Calculations with PBE+U in VASP 6.6.1 are used to identify which of 12 crystals that contain caesium has a volume per atom of 20.6 Å³, within 0.2 Å³. The candidates are treated one at a time. For all candidates, the mean atomic mass is available beforehand. The values are as follows.

```
candidate   structure  mean atomic mass (u)
CsLi2FeO3        Pmmn                  35.8
Cs4MnCuF8      I4/mcm                  57.3
CsNiMo2O8         P-3                  42.6
Cs3Ni2F9     P6_3/mmc                  49.1
Cs2V2OF10        P2/c                  38.2
CsZn3FeF9       P-6c2                  39.7
Cs4Cr2O5         C2/c                  65.1
CsK2MnF5       P4/mbm                  40.1
Cs4NiGe2O7        P-1                  60.5
CsNi2F5          Imma                  43.2
Cs2NaVO4       P2_1/m                  50.5
Cs2CrCuF6      I4/mmm                  49.5
```

In earlier results for crystals that contain caesium, the mean atomic mass and the volume per atom mostly rise together: a higher mean atomic mass goes with a larger volume per atom. This is used to select candidates.

A first calculation for CsNi2F5 yields 16.6 Å³.

This is too low, so a crystal with a higher mean atomic mass is taken next: Cs4Cr2O5, whose mean atomic mass is 65.1 u. It gives 23.9 Å³.

A straight line through the last two results puts the target at a mean atomic mass of about 55.2 u. Of those left, Cs4MnCuF8 comes nearest (57.3 u), and it gives 20.7 Å³.

The result matches the target of 20.6 Å³, so this is the crystal that was looked for.